There are 9 crystals of space group P4/mmm to choose from. We want a maximum zone-centre phonon frequency without LO shift of 401.1 cm⁻¹, with a tolerance of 20.0 cm⁻¹. UPET computes one candidate at a time with PET-OMat-S. The table below lists the known mean atomic mass of each candidate.

```json
[
  {"candidate": "WSeO6", "mean atomic mass (u)": 45},
  {"candidate": "MnCoPt6", "mean atomic mass (u)": 161},
  {"candidate": "InAlN2", "mean atomic mass (u)": 42},
  {"candidate": "Cr2Cu2C", "mean atomic mass (u)": 49},
  {"candidate": "Al6Ni3PtRu2", "mean atomic mass (u)": 61},
  {"candidate": "K2InAuI6", "mean atomic mass (u)": 115},
  {"candidate": "WGeO4", "mean atomic mass (u)": 53},
  {"candidate": "ZnTlPt2", "mean atomic mass (u)": 165},
  {"candidate": "TaNbCN", "mean atomic mass (u)": 75}
]
```

Among crystals of space group P4/mmm, a higher mean atomic mass mostly goes with a lower maximum zone-centre phonon frequency without LO shift. Earlier results show this. We use it to pick the next candidate.

The search begins with MnCoPt6. It gives 196.9 cm⁻¹. The result lies below the target. So we move to a lower mean atomic mass. K2InAuI6, with 115 u, gives 133.0 cm⁻¹. K2InAuI6 did not behave as expected. Its value moved away from the target. The mean atomic mass alone does not decide the result. We continue. Since the value is below the target, a candidate with a lower mean atomic mass follows: Al6Ni3PtRu2, at 61 u. Result: 397.4 cm⁻¹. This crystal meets the target of 401.1 cm⁻¹. The search stops here.